Search of crystals of space group P6_3mc for a wanted maximum zone-centre phonon frequency without LO shift

The question is which of 10 crystals of space group P6_3mc has a maximum zone-centre phonon frequency without LO shift of 323 cm⁻¹, within 4 cm⁻¹. The maximum zone-centre phonon frequency without LO shift is calculated with PBE+D3(BJ) in VASP 6.6.1, one candidate at a time. From earlier calculations, the bulk modulus of each candidate is already known:

```
candidate,bulk modulus (GPa)
GaInS2,31.99
Ga2TeSe,28.89
GeSeS,38.81
SnS2,35.46
In2SeS,28.26
Al2SeS,32.71
YTeCl,21.46
NbTeSe,45.59
Ga2SeS,32.22
GaInSe2,28.73
```

Going by earlier results for crystals of space group P6_3mc, those with a higher bulk modulus mostly have a higher maximum zone-centre phonon frequency without LO shift. This guides which one to try.

A first run on Al2SeS yields 479 cm⁻¹.

With the last result too high, In2SeS follows (bulk modulus 28.26 GPa, which is lower), and it gives 270 cm⁻¹.

Drawing a straight line through the last two points, the target sits near a bulk modulus of 29.39 GPa. The closest remaining candidate is Ga2TeSe at 28.89 GPa, which gives 288 cm⁻¹.

Since the result is below the target, I picked Ga2SeS, with a higher bulk modulus of 32.22 GPa, and got 335 cm⁻¹.

A straight line through the last two results puts the target at a bulk modulus of about 31.37 GPa. Of those left, GaInS2 comes nearest (31.99 GPa), and it gives 323 cm⁻¹.

It falls within the tolerance, so the crystal has been found.